At what biaxial strain in the (110) plane does the volume per atom of BaTiO3 (P4mm) reach 13.65 Å³, within 0.03 Å³? Calculations with MACE-MPA-0+D3(BJ) in MACE answer the question. The calculations could be run only at 0, +1, +2 and +3 %.

We start at 0 %. The result is 13.04 Å³. A known effect guides the next step: stretching a crystal usually gives it more volume. The value so far is too low. So the search moves to +2 %. That run gives 13.44 Å³. A linear estimate from the last two runs puts the target near +3.1 %. We run at +3 %, the nearest setting. The result is 13.65 Å³. That does it. The run at +3 % gives 13.65 Å³, and the target is reached after three runs.